Determination of the share of Al replaced by Ga that gives AlN (zinc blende) a specified density

The question considered here is the share of Al replaced by Ga at which AlN (zinc blende) attains a density of 4.67 g/cm³, with a tolerance of 0.10 g/cm³. Calculations with PBE, carried out in Quantum ESPRESSO 7.5, are used to answer it. Calculations are available only at 0, 25, 50, 87.5 and 100 %.

Starting at 0 %, the calculation gives 3.18 g/cm³.
A value that is too low at the very edge of the range leaves only one direction open. Accordingly, 50 % is tried next, with a result of 4.62 g/cm³.
This lies within the tolerance, and no further runs are required.